### Search over thickness of a hydrogen-capped film with (11-20) faces for a chosen ionisation energy of SiC (wurtzite)

The aim is to find the thickness of a hydrogen-capped film with (11-20) faces that brings the ionisation energy of SiC (wurtzite) to 5.26 eV, with a tolerance of 0.02 eV. Runs were done with PBEsol in SIESTA 5.4.2. Structural relaxation was done separately with r2SCAN, and the relaxed structures were used as input. It should be kept in mind that calculations are possible at 4.6, 6.2, 7.7 and 9.2 Å and at no other settings.

Starting at 4.6 Å, the result is 5.47 eV. 6.2 Å was taken next, giving 5.27 eV. This follows because the first run, made at an extreme setting, was too high, so only settings on one side were left. That lies within the tolerance, and no further runs were needed.